Search over biaxial strain in the (001) plane for a specified density of MgS (rock salt)

We require the biaxial strain in the (001) plane that brings the density of MgS (rock salt) to 2.56 g/cm³ (tolerance 0.01 g/cm³). Runs were made with Quantum ESPRESSO at the PBE level. Runs are limited to -3, -1.5, 0, +1.5 and +3 %, and no intermediate settings are available.

The initial run was made at 0 % and gave 2.62 g/cm³.

Because stretching a crystal usually lowers its density, a value that is too high points towards +1.5 %. That setting is run next and yields 2.57 g/cm³.

This is within tolerance of the target, so the search ends after two runs.